## Finding the biaxial strain in the (010) plane that gives Fe2NiPt (Pmmm) a chosen strain normal to the plane

For Fe2NiPt (Pmmm), we look for the biaxial strain in the (010) plane that gives a strain normal to the plane of -0.92 % within 0.20 %. The strain normal to the plane is calculated with MACE-MPA-0, using MACE 0.3.16. Only the following settings can be used in a run: -1.6, -0.8, +0.8 and +1.6 %.

Starting at +1.6 %, the calculation gives -1.89 %. The next run uses +0.8 % and gives -0.97 %. This choice follows from two facts: the value so far is too low, and a crystal that is stretched in a plane usually gets thinner across it. This is within the tolerance, so the search ends.